At which share of Hg replaced by Cd does HgS (zinc blende) have a Grüneisen parameter of 0.42? A deviation of up to 0.01 is accepted. The search uses PBEsol calculations run in VASP 6.6.1. Only the settings 0, 25, 50, 75 and 100 % are available for runs.

The first setting is 100 %. It yields 0.45. Run 1 used the outermost setting. The value was above the target. Settings past this end do not exist. The search therefore continues inward with 75 %. This run gives 0.42. This value is within the tolerance around the target of 0.42. The search is complete after two runs.